**Locating a given ionisation energy among films with (11-20) faces that contain phosphorus**

The question addressed was which of 14 films with (11-20) faces that contain phosphorus would have an ionisation energy of 2.77 eV with a tolerance of 0.07 eV. Calculations with r2SCAN in the unnamed code were performed on one candidate at a time. Earlier calculations had already provided the mean nearest-neighbour distance for each candidate, as shown below.

```
candidate,crystal structure,film,mean nearest-neighbour distance (Å)
In3P2N(11-20),P3m1,3.9 Å,2.277
Ga5As2P3(11-20),R3m,7.9 Å,2.353
Al3GaP2N2(11-20),P3m1,5.2 Å,2.024
K4ZnP2(11-20),R-3m,8.5 Å,2.761
Al4GaAs4P(11-20),R3m,8.0 Å,2.401
GaAlP2(11-20),P3m1,3.8 Å,2.284
MgZnCdP2(11-20),–,"8 Å, Cd at the surface",2.496
GaIn4P5(11-20),R3m,6.1 Å,2.474
In2PN(11-20),P3m1,7.8 Å,2.207
Al2PN(11-20),P3m1,10.5 Å,1.975
GaInP2(11-20),P3m1,8.0 Å,2.380
Al2SbP(11-20),P3m1,18.4 Å,2.434
Sc2BiP(11-20),P6_3/mmc,5.7 Å,2.649
NaSnP(11-20),P6_3mc,9.8 Å,2.664
```

Earlier results for films with (11-20) faces that contain phosphorus showed that those with a larger mean nearest-neighbour distance mostly had a lower ionisation energy, and this guided the choice of candidates. The first candidate was In2PN(11-20), whose ionisation energy came out as 5.40 eV. As the value exceeded the target, the next candidate was K4ZnP2(11-20), whose mean nearest-neighbour distance was larger at 2.761 Å. The result was 2.82 eV. This result identified the crystal that had been sought, after two runs.